## Searching among crystals of 5 elements for a given band gap

In this exercise we look among 10 crystals of 5 elements for one with a band gap of 1.051 eV, within 0.100 eV. The band gap is calculated for one candidate at a time with r2SCAN in GPAW.

Earlier calculations already give the formation energy for each candidate, as listed in the following table.

```
candidate       structure  formation energy (eV/atom)
CdAg2SnTe2Se2        Aem2                       -0.26
Al4Cu2AsPSe4         C222                       -0.72
K2HgSnTe2S2          Fmm2                       -0.67
Mg2Cd2HgTe2Se3         P1                       -0.82
MgCdWGeO6              R3                       -1.98
Li4Mg2Sn2SeS7          P1                       -1.22
Ta2WMoCN               Pm                       -0.48
Cd3Pb9Te6SeS5          Cm                       -0.55
CsKPbH6O6              R3                       -1.25
Cd2Cu4Si2TeSe7         Cm                       -0.34
```

For crystals of 5 elements, earlier results suggest that a higher formation energy mostly goes with a smaller band gap. This trend helps us decide which candidate to try next. We start with K2HgSnTe2S2, whose band gap comes out as 0.186 eV. That falls short of the target, so we move to CsKPbH6O6, which has a lower formation energy of -1.25 eV/atom. The calculation gives 2.835 eV. A straight line through the last two results puts the target at a formation energy of about -0.86 eV/atom. Nearest remaining: Mg2Cd2HgTe2Se3 (-0.82 eV/atom), which gives 1.401 eV. From the last two results, a linear estimate gives a formation energy of roughly -0.72 eV/atom. Among the candidates left, Al4Cu2AsPSe4 is nearest with -0.72 eV/atom. The result is 1.224 eV. No untried candidate has a formation energy between -0.72 eV/atom and -0.67 eV/atom, which is the range that the results so far and the guiding rule point to for the crystal we are after. The search for a crystal meeting the target of 1.051 eV therefore finishes after four runs without a match, and the best result remains that of Al4Cu2AsPSe4, at 1.224 eV.